One of 11 films with (110) faces is wanted with a density of states near the Fermi level of 0.609 states/eV per atom, within 0.050 states/eV per atom. Candidates are calculated one at a time with vdW-DF-cx, using SIESTA. For every candidate, the mean nearest-neighbour distance is known from previous calculations, as the following table shows.

| candidate | crystal structure | film | mean nearest-neighbour distance (Å) |
|---|---|---|---|
| V2MnCo(110) | P4/mmm | 6.1 Å | 2.3929 |
| FeNiPt2(110) | – | 8 Å, Ni at the surface | 2.5442 |
| Co3Ni(110) | P4/mmm | 3.4 Å | 2.3466 |
| MnNi(110) | CsCl type | 10.3 Å | 2.4468 |
| HfRu(110) | CsCl type | 9.1 Å | 2.7158 |
| NiPt(110) | P4/mmm | 5.7 Å | 2.5726 |
| Al(110) | fcc | 14.2 Å | 2.8270 |
| YBi(110) | rock salt | 8.8 Å | 3.0846 |
| PtRu(110) | P4/mmm | 9.5 Å | 2.6486 |
| GaBi(110) | zinc blende | 6.7 Å | 2.7792 |
| MnFePt2(110) | – | 8 Å, Mn at the surface | 2.6497 |

In earlier calculations on films with (110) faces, a larger mean nearest-neighbour distance has mostly been accompanied by a lower density of states near the Fermi level, which gives the search a sensible direction. To start with, YBi(110) is calculated and gives 0.296 states/eV per atom. The result falls short, which calls for a crystal with a smaller mean nearest-neighbour distance. The choice falls on Al(110), at 2.8270 Å, and the calculation gives 0.430 states/eV per atom. Following a straight line through the last two points leads to a mean nearest-neighbour distance of about 2.4829 Å. The best match left is MnNi(110), with 2.4468 Å, and the calculation returns 0.632 states/eV per atom. This result is close enough to the target of 0.609 states/eV per atom, which makes this crystal the one sought.